Setting the in-plane stress of CrB (Cmcm) by adjustment of biaxial strain in the (001) plane

Calculations with PBEsol in CP2K are used to find the biaxial strain in the (001) plane that brings the in-plane stress of CrB (Cmcm) to −11.8 GPa within 1.0 GPa. Only the following settings can be evaluated: -1.6, -0.8, +0.8 and +1.6 %.

A first calculation at +0.8 % yields 5.2 GPa.

With the result too high, the next setting is chosen on the side indicated by physics: more stretching needs more tensile stress. The run at −1.6 % returns −11.5 GPa. This is within the tolerance of the target, and the search ends.